### LiBC (P6_3/mmc): finding the thickness of a film with (11-20) faces that gives a chosen minimum direct gap

We want to find the thickness of a film with (11-20) faces at which LiBC (P6_3/mmc) has a minimum direct gap of 0.5 eV, allowing a tolerance of 0.1 eV. The calculations use PBEsol in SIESTA. Structural relaxation had been done separately, with PBE, prior to the calculations reported here. The calculations are restricted to the following settings: 4.1, 5.5, 6.9 and 8.2 Å.

We begin at 6.9 Å, which yields 1.0 eV. This is too high, and a single run does not show which way to go. A second run at 5.5 Å gives 0.8 eV.

Going further in the same direction, to 4.1 Å, gives 0.5 eV. This is within the tolerance of the target, so the search ends here.